# Finding the biaxial strain in the (001) plane that gives PaYO4 (I4_1/amd) a set maximum zone-centre phonon frequency without LO shift

At which biaxial strain in the (001) plane does the maximum zone-centre phonon frequency without LO shift of PaYO4 (I4_1/amd) come to 633.52 cm⁻¹, within 2.00 cm⁻¹? We find out with r2SCAN in the unnamed plane-wave code. Our data set gives results at 0, +1.5, +3 and +4.5 % only.

We start at 0 %. The result is 663.89 cm⁻¹. The first run used a setting at one end of the range and gave a value that is too high. Only settings on one side remain. The next run therefore uses +3 %, which gives 642.92 cm⁻¹. The last two runs give a linear estimate of about +4.3 %. We choose +4.5 %, the closest setting, and find 633.78 cm⁻¹. We are within the tolerance now, and the search stops after three runs.